The question addressed here is which biaxial strain in the (001) plane yields a net spin moment per atom of 0.379 μB for Mn5Pt2Re (P4/mmm), within 0.010 μB. It is answered by PBE calculations in the unnamed code. Runs are possible at -3, -1.5, 0, +1.5 and +3 % only, and no other settings were considered.

The search is started at +3 %, which yields 0.667 μB. With the first run placed at the extreme setting and its value too high, all remaining candidates lay on one side. Of these, +1.5 % was calculated next and yielded 0.455 μB.

Since the last step was in the right direction but insufficient, the setting is moved on to -1.5 %, giving 0.352 μB. A setting between -1.5 % and +1.5 % is required, since the target lies between their results. At 0 %, 0.380 μB is obtained. This result meets the target within the tolerance. The search was accordingly concluded, four runs having been made in all.